Suppose a minimum direct gap of 1.64 eV is required, within 0.10 eV. Which of 16 crystals that contain lithium provides it? We calculate candidates one at a time, using GPAW with LDA. All geometries come from an earlier relaxation with PBEsol. The mean atomic mass of each candidate is already known and listed below.

<table>
<tr><th>candidate</th><th>mean atomic mass (u)</th></tr>
<tr><td>Li4TaAlO6 (Amm2)</td><td>28</td></tr>
<tr><td>KLiMgTe2 (I-4m2)</td><td>65</td></tr>
<tr><td>Li2Ga2TeO3 (C2)</td><td>41</td></tr>
<tr><td>LiBr (rock salt)</td><td>43</td></tr>
<tr><td>Rb2LiRhBr6 (P-3m1)</td><td>76</td></tr>
<tr><td>Li2Te (antifluorite)</td><td>47</td></tr>
<tr><td>LiC (I4_1/acd)</td><td>9</td></tr>
<tr><td>RbLiIBr (R3m)</td><td>75</td></tr>
<tr><td>LiBiTeSe (Pmn2_1)</td><td>106</td></tr>
<tr><td>Li2Se (antifluorite)</td><td>31</td></tr>
<tr><td>Li3AgH8N4 (I-4)</td><td>12</td></tr>
<tr><td>Rb2LiRhCl6 (P-3m1)</td><td>49</td></tr>
<tr><td>LiScO2 (I4_1/amd)</td><td>21</td></tr>
<tr><td>Li2TiF6 (P4_2/mnm)</td><td>20</td></tr>
<tr><td>Li2Ga2TeS3 (C2)</td><td>47</td></tr>
<tr><td>LiInO2 (P4_12_12)</td><td>38</td></tr>
</table>

Earlier results for crystals that contain lithium show that those with a higher mean atomic mass mostly have a smaller minimum direct gap. This guides the choice of the next candidate.

For LiBiTeSe, the first candidate, the result is 1.00 eV.

As the value falls short of the target, the next candidate should have a lower mean atomic mass. This is Rb2LiRhBr6, at 76 u, which gives 1.36 eV.

From a linear estimate, the target corresponds to a mean atomic mass near 53 u. The closest remaining crystal is Rb2LiRhCl6, at 49 u, and its result is 1.65 eV.

This is the crystal we were looking for, so the search ends.